The task is to determine the biaxial strain in the (100) plane at which the band gap of Si5GeN8 (I-4) reaches 3.54 eV, within 0.03 eV. This is addressed by calculations with GFN1-xTB in tblite. Only the following settings can be evaluated: 0, +0.75, +1.5 and +2.25 %.

At 0 %, the initial run gives 3.73 eV. With the first run at the limit of the range giving too high a value, the remaining settings all lie on one side of it. Of these, +0.75 % is taken next. The result is 3.60 eV.

The previous step moved toward the target without reaching it. A run further on, at +2.25 %, yields 3.31 eV. As the runs at +0.75 % and +2.25 % bracket the target, +1.5 % is tried next. It gives 3.45 eV. The search ends without a setting that satisfies the tolerance. Between the adjacent settings +0.75 % and +1.5 % the result crosses 3.54 eV, but neither value is close enough. Of the two, +0.75 % comes closest with 3.60 eV. Interpolating linearly, the target would be reached at about +1.05 %.

The following table records all runs described above, in chronological order.

| strain (%) | band gap (eV) |
|---|---|
| 0 | 3.73 |
| 0.75 | 3.60 |
| 2.25 | 3.31 |
| 1.5 | 3.45 |